### Screening crystals of space group Pm that contain sulfur for a specified effective hole mass

This entry documents a search among 13 crystals of space group Pm that contain sulfur for an effective hole mass of 0.14 mₑ (tolerance 0.03 mₑ), evaluating candidates individually with GLLB-SC in GPAW. Structural relaxation was carried out separately, with PBE, before the properties were computed. The table below lists, for each candidate, the band gap obtained in earlier calculations.

```
candidate,band gap (eV)
MgSnPb4Se5S,0.595
MgHg3SeS3,0.716
Cd3PbSe2S2,1.607
Ge2TeS,0.654
Zn7HgSe4S4,1.985
Zn4Te2SeS,0.887
Pb2TeS,1.160
Cd3HgSe2S2,0.971
Zn8Te3Se3S2,1.056
Ba5Sr3Zn4S12,4.029
MgSnPb4Se2S4,0.649
Zn3Be2Te3SeS,1.204
Zn7HgS8,2.590
```

The search draws on a tendency seen in earlier results for crystals of space group Pm that contain sulfur, where those with a larger band gap mostly also have a larger effective hole mass. The first calculation, for Zn7HgS8, yields 0.56 mₑ. The value is above the target. Next comes a crystal with a smaller band gap: Zn8Te3Se3S2, at 1.056 eV. Its result is 0.30 mₑ. As the result exceeds the target, the next candidate should have a smaller band gap. MgSnPb4Se5S, with 0.595 eV, yields 0.15 mₑ. With this result the target of 0.14 mₑ is met within the tolerance, and this crystal is therefore the answer.